# Finding the share of Nb replaced by Ta that gives Nb2Ge2BiSb (P4mm) a chosen lattice parameter c

What share of Nb replaced by Ta brings the lattice parameter c of Nb2Ge2BiSb (P4mm) to 8.271 Å? We accept anything within 0.003 Å and find it with PBEsol calculations in VASP 6.6.1. The list of possible settings is short: 0, 25, 50, 75 and 100 %. Nothing outside that list can be run.

First we try 50 %. The result is 8.254 Å. Too low so far, and one run doesn't tell us the direction. We try 75 % next and get 8.240 Å. If we draw a straight line through the last two points, it hits the target near 20 %. So we run at 25 %, the closest available setting, and get 8.270 Å. That is within the tolerance, and the search stops after three runs.